**Crystals of space group Imm2: selection by mean nearest-neighbour distance**

One of 8 crystals of space group Imm2 is to be found whose mean nearest-neighbour distance is 2.3572 Å, to within 0.0200 Å. vdW-DF3-opt2 calculations in Quantum ESPRESSO 7.5 treat one candidate at a time.

Each candidate's mean atomic mass, known in advance, is given below.

| candidate | mean atomic mass (u) |
|---|---|
| Zn2HgS3 | 71 |
| Zn2CdO3 | 49 |
| AlIn2Sb3 | 104 |
| Zn2BeS3 | 39 |
| Zn2CdSe3 | 80 |
| AlIn2P3 | 58 |
| Zn2CdS3 | 57 |
| Al2W2S5O3 | 52 |

Guide: among crystals of space group Imm2, earlier results link a higher mean atomic mass with a larger mean nearest-neighbour distance in most cases. Zn2CdSe3 is calculated first and gives 2.4876 Å. Since the value is too high, the next candidate has a lower mean atomic mass: AlIn2P3, with 58 u. Result: 2.4343 Å. Too high, so next a crystal with a lower mean atomic mass: Al2W2S5O3, at 52 u. It gives 2.0785 Å. Linear estimate from the last two results: mean atomic mass about 57 u. The nearest remaining candidate, Zn2CdS3 at 57 u, gives 2.3639 Å. That is the crystal we were looking for, found after four runs.